### Al2AsP (R3m): setting the volume per atom by varying the biaxial strain in the (0001) plane

The aim is to find the biaxial strain in the (0001) plane that brings the volume per atom of Al2AsP (R3m) to 22.5 Å³, with a tolerance of 0.1 Å³. Runs were done with MACE-MPA-0 in MACE 0.3.16. Runs can only be performed at the following settings: 0, +1, +2 and +3 %.

The initial run was done at +3 % and yields 22.8 Å³.

The value so far is too high. Since stretching a crystal usually gives it more volume, the next run uses +1 %, which gives 22.2 Å³.

A linear estimate from the last two runs puts the target at about +2.0 %. The closest setting available, +2 %, was used and gives 22.5 Å³.

The target of 22.5 Å³ is thus met within tolerance, and the search stops here.